This section searches 12 point defects in crystals that contain aluminium for one whose maximum gap near the Fermi level equals 3.3 eV, allowing a deviation of 0.1 eV. Each candidate is calculated separately in VASP 6.6.1 with r2SCAN.

The distance to the site's neighbours of each candidate is known from earlier calculations and is listed in the following table.

| candidate | crystal structure | defect | mean distance to neighbours (Å) |
|---|---|---|---|
| Al2GaN3 | C222 | O-doped, cell of 24 atoms | 1.99 |
| Al3GaP4 | Cc | 6.25% C | 2.03 |
| AlGa2As2P | Imm2 | Sb-doped, cell of 30 atoms | 2.59 |
| Al4SbP3 | Cm | Ga-doped, cell of 32 atoms | 2.43 |
| Al2Ga3As4P | R3m | 6.25% S | 2.46 |
| Al2Ga4As3P3 | Pm | Si-doped, cell of 24 atoms | 2.40 |
| AlSb | Pa-3 | Cd-doped, cell of 32 atoms | 2.83 |
| GaAlAs2 | P3m1 | Be-doped, cell of 36 atoms | 2.30 |
| Al3Ga2As5 | R3m | Pb-doped, cell of 30 atoms | 2.76 |
| AlGa3Sb2P2 | Cm | Te-doped, cell of 32 atoms | 2.71 |
| Al3As2P | I-4m2 | Zn-doped, cell of 30 atoms | 2.42 |
| LaAlO3 | Imma | 25% Zn | 2.02 |

Among point defects in crystals that contain aluminium, a larger distance to the site's neighbours has generally been found to accompany a smaller maximum gap near the Fermi level in earlier results. The selection of candidates is guided accordingly.

The search begins with Ga-doped Al4SbP3, for which the calculation gives 1.0 eV.

To raise the result, a candidate with a smaller distance to the site's neighbours is selected, namely O-doped Al2GaN3 (1.99 Å). It yields 3.2 eV.

The result matches the target of 3.3 eV within the tolerance, so this crystal is identified as the one sought.